This search looks for the share of Zr replaced by Nb at which the mean nearest-neighbour distance of ZrN (rock salt) comes to 2.2540 Å, within 0.0040 Å. Each run uses SevenNet-0 in SevenNet. Only the values 0, 25, 50, 75 and 100 % can be sampled in the calculations.

The search begins at 25 %, which gives 2.2935 Å. Too high so far. To find the direction, a second run is made at 0 %, giving 2.3079 Å. From a straight line through the last two points, the target lies at about 94 %. The run at 100 % gives 2.2262 Å. A straight line through the last two runs reaches the target at about 66 %. The nearest available setting is 75 %, which gives 2.2523 Å. The value is within the tolerance. No further runs are needed. The search took four runs.